The task was to find the biaxial strain in the (0001) plane that brought the density of YAlO3 (R-3c) to 5.462 g/cm³, within 0.020 g/cm³. Each run was a PET-MAD-S 1.6 calculation done in UPET 0.3.1. We restricted ourselves to -2, -1, 0, +1 and +2 %, because no calculations could be carried out at any other setting.

As a starting point we chose 0 %. The result was 5.377 g/cm³.
We were too low at this stage. Since stretching a crystal usually lowers its density, we moved to -2 %, on the side that should correct this. That run gave 5.547 g/cm³.
The last two runs defined a straight line, which met the target at about -1.0 %. We chose -1 % as the nearest setting, and it gave 5.462 g/cm³.
That was close enough, and the search ended here.

The following table summarizes each run described above, from the first to the last.

```
strain (%)	density (g/cm³)
0	5.377
-2	5.547
-1	5.462
```